We search 11 crystals of space group P6_3/mmc for a crystal with a density of 4.77 g/cm³, accepting deviations up to 0.10 g/cm³. Each candidate is calculated separately with PBE+D3(BJ) in VASP.

The candidates are listed below together with their mean atomic mass, which is known beforehand.

```
candidate,mean atomic mass (u)
Mg2BiTe2,102.6
HfS2,80.9
CsMgBr3,79.4
MoS2,53.4
ZrS2,51.8
NiTe2,104.6
AuHg3,199.7
SnS2,60.9
Mg2PTe2,67.0
TiS2,37.3
GeS2,45.6
```

For crystals of space group P6_3/mmc, earlier results indicate that a higher mean atomic mass mostly comes with a higher density, so the next candidate is picked accordingly. The search starts with ZrS2, whose density is calculated to be 3.98 g/cm³. This is too low, so the next candidate should have a higher mean atomic mass. We choose SnS2, whose mean atomic mass is 60.9 u, and obtain 4.58 g/cm³. The result is below the target, so we continue with Mg2PTe2, a candidate with a higher mean atomic mass (67.0 u), and obtain 4.81 g/cm³. This crystal thus meets the target within the tolerance, which concludes the search after three runs.